Finding the share of In replaced by Al that gives In6As5P (Cm) a wanted transverse speed of sound

We want to find the share of In replaced by Al at which the transverse speed of sound of In6As5P (Cm) reaches 3.190 km/s, within 0.060 km/s. To answer this, we run calculations with PET-OMat-S in UPET. For this question, the available settings are 0, 33.3, 66.7, 83.3 and 100 %, and we cannot compute any values in between.

The search starts at 0 %, where the result is 2.277 km/s. I start at one end of the range, and the result falls short. This leaves settings on one side only. With 66.7 %, the value becomes 2.910 km/s. From a linear estimate based on the last two runs, we expect the target near 96 %. We run at 100 %, the closest available setting, and obtain 3.465 km/s. A straight line through the last two runs reaches the target at about 84 %. The nearest available setting is 83.3 %, which gives 3.161 km/s. The result falls within the tolerance, so no further run is needed.